At which strain along a shortest lattice vector under uniaxial stress does the band gap of Pb2SeS (single layer) reach 1.76 eV, within 0.02 eV? We answer this with HSEsol calculations in VASP. The crystal structures were relaxed beforehand with PBEsol. Runs can be performed at 0, +1, +2 and +4 %, but not at any intermediate setting.

We start at +1 %, which gives 1.64 eV.

Too low so far. To see which way to move, we add a run at 0 %, giving 1.76 eV.

This matches the target of 1.76 eV within the tolerance, so the search ends.